Selection of crystals that contain potassium by effective electron mass

Among 13 crystals that contain potassium, a crystal with an effective electron mass of 0.17 mₑ within 0.04 mₑ is sought. The effective electron mass is obtained for one candidate after another from WC calculations in Quantum ESPRESSO.

Values of the band gap from earlier calculations are available for all candidates and are tabulated below.

| candidate | structure | band gap (eV) |
|---|---|---|
| KCl | rock salt | 5.150 |
| K3Sb | Fm-3m | 0.882 |
| KBr | rock salt | 4.366 |
| KSbF6 | Fm-3m | 5.297 |
| K2GePbO4 | C2 | 2.798 |
| K2BaGeO4 | I-4 | 2.869 |
| K2TaNbO6 | Fm-3m | 1.799 |
| KF | rock salt | 6.248 |
| KNbO3 | R3m | 2.128 |
| CsK2P | Heusler | 1.252 |
| K3P | Fm-3m | 0.961 |
| K3Bi | Fm-3m | 0.316 |
| KI | rock salt | 3.867 |

Previous results for crystals that contain potassium suggest that a larger band gap is mostly accompanied by a larger effective electron mass. The next candidate is chosen on this basis.

The search begins with K2GePbO4. Its effective electron mass is calculated as 1.37 mₑ.

The result lies above the target, so K3Bi is taken next because of its smaller band gap of 0.316 eV. It gives 0.05 mₑ.

A straight line through the last two results puts the target at a band gap of about 0.542 eV. Of the remaining candidates, K3Sb comes nearest (0.882 eV), and it gives 0.12 mₑ.

From a straight line through the previous two results, the target should lie at a band gap of about 1.286 eV. The nearest remaining crystal, CsK2P at 1.252 eV, gives 0.17 mₑ.

The search is therefore complete, with this crystal as the result after four runs.